**Choosing the pressure for a set band gap in ZnSe (zinc blende)**

The question is which pressure brings the band gap of ZnSe (zinc blende) to 1.300 eV within 0.006 eV. It is answered by runs with PBEsol in GPAW. The available settings are limited to 0, 0.5, 1 and 2 GPa.

The search starts at 0 GPa. The result is 1.255 eV.
At the extreme setting of the first run, the value is too low. This leaves settings on one side only. The search moves to 0.5 GPa. It gives 1.285 eV.
That moved toward the target but stopped short. A run further on, at 1 GPa, gives 1.314 eV.
The settings 0.5 GPa and 1 GPa are neighbours. The target 1.300 eV lies between their results. Neither result is within the tolerance. The closest is 1 GPa, with 1.314 eV. A straight line between the two results reaches 1.300 eV at about 0.76 GPa.